This search looks for the pressure that brings the band gap of H9C14NO (P2_1/c) to 0.29 eV. A deviation of up to 0.03 eV is accepted. All runs use PBEsol+D3(BJ) in SIESTA. Structural relaxation was done separately, using r2SCAN+D3(BJ). Calculations could be carried out at 0, 1.5, 3 and 6 GPa and at no other settings.

The first run, at 0 GPa, gives 0.50 eV.

Since the first setting lies at one end of the range, a result that is too high leaves only one side open. The search moves to 1.5 GPa. This run gives 0.30 eV. This is close enough to the target value of 0.29 eV. The search therefore ends.